This search targets a strain normal to the plane of 0.683 % (within 0.100 %) for LaAlO3 (cubic perovskite), varying the biaxial strain in the (111) plane. All runs use MACE-MPA-0 in MACE. Runs can be performed at -2.4, -1.2, +1.2 and +2.4 %, but not at any intermediate setting.

Starting at +2.4 %, we obtain −1.210 %. The value we have is too low, and a crystal that is stretched in a plane usually gets thinner across it. This places the next run at +1.2 %, which returns −0.624 %. Fitting a straight line to the last two runs gives about −1.5 %. Running at −1.2 %, the nearest setting, yields 0.655 %. This lies within the tolerance, which completes the search.